One at a time, 12 crystals of space group Pnnm are calculated with PET-OMAD-S in UPET 0.3.1 until one shows a linear thermal expansion coefficient at 300 K of 9.7 ×10⁻⁶/K, within 0.6 ×10⁻⁶/K. For each candidate, earlier calculations give the shear modulus shown in the table.

<table>
<tr><th>candidate</th><th>shear modulus (GPa)</th></tr>
<tr><td>RuAs2</td><td>99.97</td></tr>
<tr><td>RuSe2</td><td>77.38</td></tr>
<tr><td>FeSe2</td><td>90.53</td></tr>
<tr><td>CdCl2</td><td>14.08</td></tr>
<tr><td>FeAs2</td><td>92.63</td></tr>
<tr><td>CaI2</td><td>7.19</td></tr>
<tr><td>FeP2</td><td>137.91</td></tr>
<tr><td>OsS2</td><td>116.63</td></tr>
<tr><td>FeS2</td><td>126.56</td></tr>
<tr><td>RuP2</td><td>115.65</td></tr>
<tr><td>FeTe2</td><td>66.20</td></tr>
<tr><td>OsAs2</td><td>107.00</td></tr>
</table>

For crystals of space group Pnnm, earlier results indicate that the linear thermal expansion coefficient at 300 K is mostly smaller where the shear modulus is higher. The search uses this as a guide. To begin with, OsS2 is calculated and yields 6.3 ×10⁻⁶/K. Next, because the value is too low, comes FeAs2, whose shear modulus of 92.63 GPa is lower. Its result is 7.4 ×10⁻⁶/K. The value falls short, so the choice falls on a lower shear modulus: RuSe2 (77.38 GPa) yields 8.4 ×10⁻⁶/K. On a straight line through the two latest results, the target lies near a shear modulus of 57.56 GPa. Among the remaining candidates, FeTe2 (66.20 GPa) is closest and yields 9.6 ×10⁻⁶/K. Since this is within the tolerance of the target value, this crystal is the one that was looked for, found after four runs.